With HSE06 in the unnamed plane-wave code, the maximum zone-centre phonon frequency without LO shift of 12 crystals of two elements is calculated in turn to find one within 9 cm⁻¹ of 569 cm⁻¹.

For each candidate, the bulk modulus is known from earlier calculations:

| candidate | bulk modulus (GPa) |
|---|---|
| Pt7Sn (Fm-3m) | 247.53 |
| NbMo3 (Fm-3m) | 264.31 |
| TaC (rock salt) | 352.64 |
| NbMo3 (Immm) | 261.08 |
| Zn2Ge (antifluorite) | 67.61 |
| ZrC (rock salt) | 238.30 |
| CoAg3 (Cu3Au type) | 95.57 |
| Ta3Pd (Pm-3n) | 222.21 |
| VMo3 (Fm-3m) | 272.14 |
| TiCu2 (P6/mmm) | 137.10 |
| TaGe (rock salt) | 168.56 |
| NbAu3 (P4/mmm) | 165.11 |

Earlier results for crystals of two elements show that those with a higher bulk modulus mostly have a higher maximum zone-centre phonon frequency without LO shift. This guides the choice.

Calculated first, Zn2Ge gives 157 cm⁻¹. Too low. Moving to a higher bulk modulus, the next candidate is TaC (352.64 GPa), which yields 570 cm⁻¹. This is the crystal that was looked for, and the search ends.